Runs with rVV10 in the unnamed plane-wave code are made on 11 crystals of four elements, one candidate at a time, to find one with a minimum direct gap of 1.540 eV to within 0.080 eV. Values of mean nearest-neighbour distance already calculated for the candidates:

| candidate | structure | mean nearest-neighbour distance (Å) |
|---|---|---|
| H2SeC4N | P2_1/c | 1.29 |
| Mo2Te2SeS | Cm | 2.57 |
| GeSnBi4S8 | C2/m | 2.78 |
| ScTaPb2O6 | Pmm2 | 2.08 |
| ScPbAsBr2 | P-6m2 | 2.90 |
| H4CN2O | P2_1/c | 1.10 |
| SnBiSbS4 | R3m | 2.82 |
| NbPb2BiO6 | Pmm2 | 2.10 |
| MgHfGe2O5 | P3m1 | 2.05 |
| GaB3As2N2 | Pmm2 | 1.64 |
| ZnPbTeSe | R3m | 2.74 |

Among crystals of four elements, a larger mean nearest-neighbour distance has mostly gone with a smaller minimum direct gap in earlier results. The search uses this as a guide. Starting with Mo2Te2SeS: 0.768 eV. That is too low, so a crystal with a smaller mean nearest-neighbour distance is next: NbPb2BiO6, whose mean nearest-neighbour distance is 2.10 Å. It gives 1.538 eV. That is the one. Two runs in all.